**Screening films that contain tellurium for a given electron affinity**

Among 11 films that contain tellurium, I looked for one with an electron affinity of 3.3 eV (within 0.1 eV), calculating candidates one by one with r2SCAN in VASP 6.6.1. For each candidate, the band gap from earlier calculations is as follows.

```
candidate           crystal structure    film  band gap (eV)
Pb4TeSeS2(100)                   C2/m  21.1 Å           0.92
ZnCdTe2(11-20)                   P3m1  13.3 Å           1.93
Mg2Zn2CdTe5(010)                 Imm2   4.4 Å           2.54
CdAg2SiTe4(100)                 I-42m   6.3 Å           1.77
Ge2TeSe(010)                       Cm  10.1 Å           0.93
Ge3Sn2Te4Se(11-20)                R3m   6.4 Å           0.74
MgPbTeSe(11-20)                   R3m   6.4 Å           1.00
YTeCl(11-20)                   P6_3mc   8.5 Å           2.16
SnPbTe2(110)                   P4/mmm   9.5 Å           0.46
CdHg2Te3(11-20)                  P3m1   9.2 Å           1.16
Pb3TeSe2(001)                    Immm  19.8 Å           0.56
```

For films that contain tellurium, previous results indicate that the band gap and the electron affinity tend to move in opposite directions: where the band gap is larger, the electron affinity is mostly smaller. This informs the order of candidates. The first candidate is MgPbTeSe(11-20), with a calculated electron affinity of 3.8 eV. The value is too high. Moving to a larger band gap, the next candidate was ZnCdTe2(11-20), with 1.93 eV, and it gave 3.6 eV. That is too high, so the next candidate should have a larger band gap: Mg2Zn2CdTe5(010), at 2.54 eV. It gave 3.3 eV. This is the crystal in question, and the search ends after three runs.